# Screening crystals that contain indium for a target bulk modulus

Which of 11 crystals that contain indium has a bulk modulus of 176.9 GPa, within 5.0 GPa? We calculate the bulk modulus for one candidate at a time with PET-OMat-S in UPET.

The following table gives the known formation energy of the candidates. All values are from earlier calculations.

| candidate | formation energy (eV/atom) |
|---|---|
| AlGa2In3P6 (P3m1) | -0.325 |
| In4BiSbP2 (Pmm2) | -0.079 |
| AlIn2N3 (P-3m1) | -0.120 |
| Ga3In4Sb4As3 (Cm) | -0.170 |
| ScInN2 (R-3m) | -0.822 |
| InAgSe2 (R-3m) | -0.339 |
| Al4GaIn7N12 (P3m1) | -0.404 |
| Ga3In5Sb8 (I-4m2) | -0.109 |
| Ga4In4Bi3SbAs4 (R3m) | -0.128 |
| AlIn4Sb4As (P1) | -0.145 |
| Al3In2SbAs4 (R3m) | -0.296 |

For crystals that contain indium, earlier results link the two properties. Those with a higher formation energy mostly have a lower bulk modulus. The next candidate is chosen on this basis.

1. The first candidate is Ga3In4Sb4As3. Its bulk modulus comes out as 44.0 GPa.
2. Below the target, so we move to a lower formation energy. ScInN2 has -0.822 eV/atom and gives 176.3 GPa.

With 176.3 GPa, ScInN2 meets the target of 176.9 GPa. The search used two runs.